We now ask which of 11 crystals of space group I4/mmm has a maximum zone-centre phonon frequency without LO shift of 345.14 cm⁻¹, within 9.00 cm⁻¹, calculating the maximum zone-centre phonon frequency without LO shift for one candidate at a time with PET-MAD-S 1.6 in UPET 0.3.1.

The table below lists the mean atomic mass of every candidate, which is known in advance.

\begin{tabular}{lr}
\hline
candidate & mean atomic mass (u) \\
\hline
Al3W2 & 90 \\
GaPb4 & 180 \\
Li4AgCl5 & 31 \\
Cs2AuF4 & 77 \\
Al3W & 66 \\
Pt4Ru & 176 \\
LuNi2Si2 & 70 \\
Ti4AlSi3 & 38 \\
Ga2TeS2 & 66 \\
Ba3PtO4 & 84 \\
TaNb7 & 104 \\
\hline
\end{tabular}

Among crystals of space group I4/mmm, a higher mean atomic mass has mostly gone together with a lower maximum zone-centre phonon frequency without LO shift in earlier results. We use this trend to decide which candidate to try next.

We start with TaNb7, whose maximum zone-centre phonon frequency without LO shift comes out as 189.84 cm⁻¹. Since the value is too low, the search turns to a lower mean atomic mass, choosing Ti4AlSi3 (38 u). It gives 402.77 cm⁻¹. This is too high, so a crystal with a higher mean atomic mass is chosen next: Al3W, with a mean atomic mass of 66 u. It gives 390.17 cm⁻¹. As the last result is too high, we pick Ba3PtO4, whose mean atomic mass of 84 u is higher, and find 625.83 cm⁻¹. The result for Ba3PtO4 moved away from the target, against the rule of thumb, so the mean atomic mass is evidently not all that counts. We nevertheless continue the search. Since the result is too high, Al3W2 comes next. Its mean atomic mass of 90 u is higher. The calculation gives 347.84 cm⁻¹. This crystal thus meets the target of 345.14 cm⁻¹ within the tolerance, and the search is complete after five runs.